Tuning the mean nearest-neighbour distance of ZnAgPt2 (Pmmm) by biaxial strain in the (100) plane

The task is to find the biaxial strain in the (100) plane at which the mean nearest-neighbour distance of ZnAgPt2 (Pmmm) reaches 2.6861 Å, within 0.0020 Å. This is determined by calculations with PBEsol in the unnamed plane-wave code. Calculations are available only at the following settings: -2, -1, 0, +1 and +2 %.

The first run, at 0 %, gives 2.7051 Å. The last value is too high. Because stretching a crystal usually moves its atoms apart, the search moves to -2 %. The result there is 2.6852 Å.

This is within the tolerance, and the search ends. By interpolation between the calculated points, exactly 2.6861 Å corresponds to roughly -1.91 %.